Among 11 crystals of space group Cm, we look for one with a shear modulus of 32.84 GPa, within 3.00 GPa. The shear modulus is calculated with PET-OMAD-S+D3(BJ) using UPET 0.3.1, for one candidate after another.

Each candidate's mean nearest-neighbour distance has been calculated before, and the values are summarised below.

```
candidate,mean nearest-neighbour distance (Å)
AlGaInP3,2.3658
AlGaInAs3,2.4558
ScAlIn2N4,1.9917
Sc3Al3In2N8,2.0713
Al5GaSb2P4,2.3918
Ga2In2SbAsP2,2.4459
YAl4GaN6,1.9077
AlGaInSb3,2.6468
BiSb3Se2S4,2.7088
AlGaInN3,1.9325
YSc4InN6,2.1931
```

For crystals of space group Cm, a larger mean nearest-neighbour distance has mostly gone together with a lower shear modulus in earlier results. We use this to decide which candidate to try.

For the first candidate, AlGaInN3, the shear modulus is 81.04 GPa. This is too high, so a crystal with a larger mean nearest-neighbour distance comes next: AlGaInP3, with 2.3658 Å. It gives 37.20 GPa. A linear estimate from the two most recent results suggests a mean nearest-neighbour distance of roughly 2.4089 Å. The closest candidate left is Al5GaSb2P4, at 2.3918 Å, which yields 34.02 GPa. This crystal therefore meets the target, and the search stops after three runs.